Finding the biaxial strain in the (001) plane at which Ba2YCu3O7 (Pmmm) reaches a target in-plane stress

The goal is to find the biaxial strain in the (001) plane that brings the in-plane stress of Ba2YCu3O7 (Pmmm) to -2.389 GPa, with a tolerance of 0.300 GPa. Each run is a PBEsol calculation in the unnamed code. Keep in mind that runs exist for -1, -0.5, +0.5 and +1 % only.

The calculation at +1 % comes out at 2.985 GPa.

The current value is too high. We know that more stretching needs more tensile stress. That points to +0.5 % as the next setting, and it gives 1.527 GPa.

Fitting a straight line through the last two runs gives about -0.84 % for the target. The next run is therefore at -1 %, the nearest available setting, and gives -3.280 GPa.

From a straight line through the last two points, the target should lie near -0.72 %. The closest setting we can use is -0.5 %, and there the result is -1.602 GPa.

Between -1 % and -0.5 % there is no other setting to try, and the target of -2.389 GPa falls between their results. Neither result is within the tolerance. We report -0.5 % as the closest, with -1.602 GPa, and note that a straight line between the two results crosses -2.389 GPa at about -0.73 %.